At which strain along [001] under uniaxial stress does the transverse strain of ZnCd5SeS5 (P2) reach -0.79 %, within 0.08 %? Calculations with Stillinger-Weber in LAMMPS 22 Jul 2025 answer this. The search is limited to the settings -3, -1.5, +1.5 and +3 %, since runs are possible there and nowhere else.

Starting at +1.5 %, the calculation gives -0.39 %.

The current result is too high, and a crystal that is stretched in one direction usually shrinks across it. The search therefore continues with +3 %, which gives -0.78 %. This is within the tolerance. The search is complete.